Exercise: at which strain along [010] under uniaxial stress does the volume per atom of CuAuSnBi (P2/m) reach 22.914 Å³, within 0.009 Å³? We answer this with calculations using MACE-MPA-0 in MACE 0.3.16. The runs can be done at -1.6, -0.8, 0, +0.8 and +1.6 %. No other settings are possible.

The first setting is 0 %. The value there is 22.866 Å³.

We have a value that is too low. It is known that stretching a crystal usually gives it more volume. This points to +1.6 % as the next setting. That run gives 22.958 Å³.

By a linear estimate, the target is reached at about +0.83 %. We take +0.8 %, the nearest setting. The run gives 22.911 Å³.

This is within the tolerance, so the search ends.